For SiC (zinc blende), which thickness of a hydrogen-capped film with (110) faces gives an electron affinity of 2.340 eV, within 0.040 eV? Each run is an HSE06@PBE calculation in GPAW. The geometries come from an earlier relaxation with PBEsol. Only the following settings are available: 6.2, 10.8, 15.4 and 20 Å.

First run: 10.8 Å, giving 2.947 eV. The result exceeds the target. To find the direction, a second run is made at 20 Å. Result: 3.208 eV. The last step went the wrong way. The next run is at 6.2 Å, on the other side. It gives 2.349 eV. The result is close enough to the target 2.340 eV. No further run is needed.